Goal: a Young's modulus of 198.3 GPa, within 5.0 GPa, among 13 crystals that contain zinc. Candidates are run singly with PBEsol in the unnamed plane-wave code.

The table lists the volume per atom of every candidate, taken from earlier calculations.

```
candidate   structure  volume per atom (Å³)
ZnBe3SeS3         R3m                16.088
ZnHgTeS        P4/mmm                22.086
MgZn2CdS4        P3m1                21.353
ZnInAsTe          R3m                28.117
K2MgZnF6        Fm-3m                13.010
Y2ZnPt         P4/mmm                21.205
Zn3PbTe4       P6_3mc                31.775
TiZnNi2       Heusler                12.123
ZnInAsSe          R3m                25.449
MgZnCd2Te4         Pm                32.311
ZnAgPt2          Pmmm                14.909
TiZnCuAgS4        I-4                19.614
Sc2ZnO4        spinel                11.732
```

Earlier results for crystals that contain zinc mostly pair a larger volume per atom with a lower Young's modulus. The next candidate is chosen on that basis. The first candidate is ZnBe3SeS3, with a Young's modulus of 126.2 GPa. To raise the value, TiZnNi2 (volume per atom 12.123 Å³, so smaller) is tried: 152.2 GPa. The result is below target. Next is Sc2ZnO4, with a smaller volume per atom of 11.732 Å³, giving 199.3 GPa. This is close enough to 198.3 GPa. The crystal sought has been found after three runs.